We want to know at which biaxial strain in the (0001) plane the band gap of PBr3 (P6_3) reaches 2.744 eV, within 0.007 eV. We answer this with rev-vdW-DF2 calculations in VASP. Runs are available at -1, -0.5, 0, +0.5 and +1 % and at no other settings.

The first run, at 0 %, gives 2.802 eV. The value lies above the target. One point does not show the direction of change, so we try +0.5 % next and get 2.837 eV. The linear estimate from the last two runs is about -0.83 %. The nearest setting we can use is -1 %, and it gives 2.741 eV. With this result inside the tolerance, we stop after three runs.